Among 16 films with (100) faces that contain tungsten, one was sought whose surface energy came to 2.5 J/m², to within 0.1 J/m². The candidates were calculated one by one with PET-OMat-S, using UPET.

For each candidate, the mean nearest-neighbour distance was available from previous calculations, as the table shows.

| candidate | crystal structure | film | mean nearest-neighbour distance (Å) |
|---|---|---|---|
| CoWSi(100) | Pnma | 9.0 Å | 2.34 |
| TaW2Si6(100) | C2/m | 15.8 Å | 2.60 |
| Hf3WO8(100) | Cmmm | 10.2 Å | 2.02 |
| WSi2(100) | I4/mmm | 6.5 Å | 2.55 |
| Nb5W2(100) | I4/mmm | 8.0 Å | 2.72 |
| RuWO4(100) | P-42_1m | 9.5 Å | 1.94 |
| CoW2B2(100) | Immm | 9.5 Å | 2.07 |
| RuWN(100) | P4/nmm | 4.2 Å | 2.00 |
| W2MoSi6(100) | C2/m | 11.7 Å | 2.56 |
| TaWMo(100) | Fmm2 | 7.9 Å | 2.64 |
| TiNi4W(100) | C2/m | 15.4 Å | 2.53 |
| WO3(100) | P4/ncc | 13.2 Å | 1.87 |
| AlWMo(100) | I4mm | 8.1 Å | 2.65 |
| TiW4(100) | C2/m | 19.2 Å | 2.67 |
| TiWO4(100) | Imm2 | 4.0 Å | 1.85 |
| TiW2(100) | C2/m | 7.8 Å | 2.63 |

Earlier results for films with (100) faces that contain tungsten had shown that those with a larger mean nearest-neighbour distance mostly had a higher surface energy, and this guided the choice.

1. A first calculation, for TaWMo(100), gave a surface energy of 3.4 J/m².
2. As the value was above the target, TiNi4W(100) was calculated next, having a smaller mean nearest-neighbour distance, 2.53 Å. It gave 2.4 J/m².

The crystal examined last was accordingly the one being looked for.